I look among 11 crystals with the rock-salt structure for one with a mean nearest-neighbour distance of 2.9285 Å, to within 0.0300 Å. Each candidate is calculated in turn with PET-OMat-S in UPET. For all candidates the mean atomic mass is known beforehand, as listed here:

\begin{tabular}{lr}
\hline
candidate & mean atomic mass (u) \\
\hline
SnTe & 123 \\
SnSe & 99 \\
SnO & 67 \\
GeC & 42 \\
MgSe & 52 \\
FeAs & 65 \\
AgBr & 94 \\
SnS & 75 \\
KCl & 37 \\
GdC & 85 \\
LaBi & 174 \\
\hline
\end{tabular}

In earlier results for crystals with the rock-salt structure, mean atomic masses and mean nearest-neighbour distances mostly rise together, a higher mean atomic mass with a larger mean nearest-neighbour distance. That guides which candidate I try.

I start with MgSe: 2.7536 Å. Below target, so I go to SnS, with a higher mean atomic mass of 75 u, and get 2.9242 Å. This is the crystal I was looking for, and the search ends after two runs.